## Selecting from crystals with the hcp structure by their Grüneisen parameter

The aim is to find, among 14 crystals with the hcp structure, a crystal whose Grüneisen parameter is 2.252 within 0.060. We calculate one candidate after another, using PBEsol in VASP.

Earlier calculations provide the bulk modulus of every candidate. We collect them in the following table.

```
candidate  bulk modulus (GPa)
Pd                     202.46
Ag                     116.67
Re                     402.32
Sr                      12.02
Sc                      57.51
Zr                      98.79
Os                     444.08
Ru                     350.92
Ti                     118.59
Au                     174.04
Ba                       8.51
Lu                      50.97
Tc                     330.23
Hf                     115.23
```

Within crystals with the hcp structure, earlier results show the bulk moduli and Grüneisen parameters mostly rising together, with a higher bulk modulus usually meaning a larger Grüneisen parameter. This is what guides our choice. We start with Ba, which gives 0.588. Too low, so we move to a higher bulk modulus and try Tc (330.23 GPa). Its result is 2.415. That is too high, so next comes a crystal with a lower bulk modulus: Pd, whose bulk modulus is 202.46 GPa. It gives 2.268. With this result inside the tolerance, the search has found its crystal after three runs.